### Step by step: matching a target maximum gap near the Fermi level among mercury-doped crystals

Here we search among 12 mercury-doped crystals for a maximum gap near the Fermi level of 1.146 eV. A result within 0.080 eV counts as a match. We calculate the candidates one after another with PBE in the unnamed code.

Here are the candidates together with their distances to the site's neighbours, taken from earlier calculations.

| candidate | crystal structure | defect | mean distance to neighbours (Å) |
|---|---|---|---|
| ZnF2 | rutile | Hg-doped, cell of 48 atoms | 2.2946 |
| Al2Os | I4/mmm | Hg-doped, −1.6% biaxial strain in the (001) plane, cell of 48 atoms | 2.8567 |
| ScGaO3 | Cm | Hg-doped, cell of 30 atoms | 2.3588 |
| GaAlAs2 | R3m | Hg-doped, cell of 28 atoms | 2.6277 |
| AlGa2N3 | P6_3mc | Hg-doped, cell of 36 atoms | 2.2330 |
| AlB2P3 | Cmc2_1 | Hg-doped, cell of 72 atoms | 2.4723 |
| TiCl3 | – | Hg-doped, sheet, cell of 32 atoms | 2.7149 |
| Al2In5AsP6 | Imm2 | Hg-doped, cell of 28 atoms | 2.5810 |
| Al2GaN3 | Cm | Hg-doped, cell of 36 atoms | 2.2222 |
| Al3InO6 | R3 | Hg-doped, cell of 40 atoms | 2.2635 |
| Ga3InSe4 | – | Hg-doped, sheet, cell of 32 atoms | 2.6637 |
| CdS | I-4m2 | Hg-doped, +2% biaxial strain in the (001) plane, cell of 32 atoms | 2.6023 |

Earlier calculations on mercury-doped crystals show a trend that guides our choice: crystals of this kind with a larger distance to the site's neighbours mostly have a smaller maximum gap near the Fermi level. Our first choice is Hg-doped ZnF2, and the calculation gives 2.953 eV. The result is above the target. Moving to a larger distance to the site's neighbours leads to Hg-doped Ga3InSe4, whose distance to the site's neighbours is 2.6637 Å. The calculation gives 1.130 eV. This falls within the tolerance, so the search is complete after two runs, and this crystal is our answer.